For WMoSeS3 (P3m1), the density should be 7.10 g/cm³, within 0.01 g/cm³. Which strain along [0001] under uniaxial stress gives this? PBE+D3(BJ) calculations in VASP are used to find out. The choice of setting is limited to -3.6, -2.4, -1.2 and 0 %.

At -3.6 %, the first run gives 7.26 g/cm³.

The current value is too high. Physics tells us that stretching a crystal usually lowers its density. This points to -1.2 %, which gives 7.10 g/cm³. This is within the tolerance. The search ends.